This search looks for a crystal with a net spin moment per atom of 2.203 μB, within 0.090 μB, among 12 crystals with the rock-salt structure. Each candidate is calculated separately with LDA as implemented in CP2K. The candidates and their density of states near the Fermi level, known from earlier calculations, are as follows.

| candidate | DOS within 0.2 eV of the Fermi level (states/eV per atom) |
|---|---|
| VSe | 1.66 |
| CoO | 1.77 |
| NiCl | 0.83 |
| NiO | 0.89 |
| MnAs | 0.56 |
| MnTe | 0.64 |
| FeTe | 2.11 |
| CrN | 1.10 |
| MnO | 0.51 |
| FeO | 0.58 |
| VS | 1.24 |
| MnS | 0.57 |

Among crystals with the rock-salt structure, a higher density of states near the Fermi level has in earlier results mostly gone with a smaller net spin moment per atom, and the choice is made accordingly.

The search begins with MnAs, which gives 1.781 μB.

With the value too low, the next choice is MnO, whose density of states near the Fermi level of 0.51 states/eV per atom is lower. The calculation gives 2.223 μB.

With this result the target of 2.203 μB is met within the tolerance, and the search among the crystals ends here.